**Tuning the band gap of K3CO3F (R-3c) by changing the biaxial strain in the (10-10) plane**

In this example, the question is at which biaxial strain in the (10-10) plane the band gap of K3CO3F (R-3c) reaches 5.516 eV, within 0.010 eV. To answer it, we run calculations with HSE06@PBE in GPAW. These calculations start from structures that had already been relaxed with PBE. You cannot pick any value you like here. Runs are possible at -2, -1, 0, +1 and +2 %, and at no other settings.

The first calculation, at 0 %, gives 5.661 eV. This value is above the target, and one point alone does not show the direction to move. A second run at +1 % gives 5.588 eV. Next, we draw a straight line through the last two points. It meets the target near +2.0 %, so we run at +2 %, the closest setting, and get 5.520 eV. This result is close enough to the target of 5.516 eV, and the search stops here after three runs.